At what strain along [0001] under uniaxial stress does the volume per atom of Zr4Al3C6 (P6_3/mmc) reach 12.339 Å³, to within 0.020 Å³? Calculations with MACE-MPA-0 in MACE 0.3.16 answer the question. The choice is limited, as the calculations can be carried out only at -3, -1.5, 0, +1.5 and +3 %.

A first calculation at 0 % comes out at 12.448 Å³. So far the value is too high. Since stretching a crystal usually gives it more volume, the next setting to try is -3 %, which gives 12.249 Å³. A linear estimate from the last two runs points to roughly -1.6 %, so the next run is at -1.5 %, the nearest available, giving 12.344 Å³. Close enough to the target of 12.339 Å³, that result ends the search.